### Tuning the volume per atom of GeSnTe2 (Pm) by share of Te replaced by Se

The aim of this series is to determine at which share of Te replaced by Se the volume per atom of GeSnTe2 (Pm) reaches 29.7 Å³, within 0.2 Å³. Calculations with PBE in CP2K 2026.2 are used to answer this. The runs are restricted to 0, 25, 50, 75 and 100 %, and no other settings are available.

The initial run was made at 0 % and produced 31.6 Å³. The first run used the setting at one end of the range, and its value came out too high. That leaves only the settings on one side, so 25 % is tried next. It gives 30.7 Å³. A linear estimate from the last two results places the target at about 53 %. The run was made at 50 %, the closest setting available, and yielded 29.6 Å³. The result is within the tolerance, so no further runs are required.